The task: find the pressure that gives CoMo2 (fluorite) a mean nearest-neighbour distance of 2.4642 Å, within 0.0020 Å. We use MACE-MPA-0 in MACE. Only the settings 0, 2.5, 5 and 10 GPa are available for a run, and the search stays within them.

A first run at 0 GPa returns 2.4701 Å.

So far the value is too high. We know that pressure usually brings the atoms closer together. This points to 5 GPa as the next setting, and it yields 2.4521 Å.

From a straight line through the last two points, the target lies at about 1.6 GPa. The nearest setting, 2.5 GPa, gives 2.4608 Å.

Neither 0 GPa nor 2.5 GPa reaches the target within the tolerance, although their results lie on either side of 2.4642 Å, and no setting exists between them. The search therefore reports 2.5 GPa, the closer of the two, with 2.4608 Å. Connecting the two results by a straight line gives about 1.6 GPa for the target.

The table below lists every run described above, in the order in which we make them.

```
pressure (GPa)  mean nearest-neighbour distance (Å)
0                                            2.4701
5                                            2.4521
2.5                                          2.4608
```